**TiCrCN (Cm): adjusting biaxial strain in the (001) plane to reach a given mean nearest-neighbour distance**

The question is which biaxial strain in the (001) plane gives TiCrCN (Cm) a mean nearest-neighbour distance of 2.087 Å, allowing a deviation of 0.002 Å. I answer it with Quantum ESPRESSO, at the PBEsol level. I can only run calculations at the following settings: 0, +1, +2 and +3 %.

A first calculation at 0 % yields 2.052 Å.

So far the result is too low. It is known that stretching a crystal usually moves its atoms apart. This points me to +1 %, and that run gives 2.063 Å.

On a straight line through the last two runs the target lies at about +3.2 %, so I go to +3 %, the nearest setting on offer. It gives 2.086 Å.

The result falls inside the tolerance, and I stop the search at this point.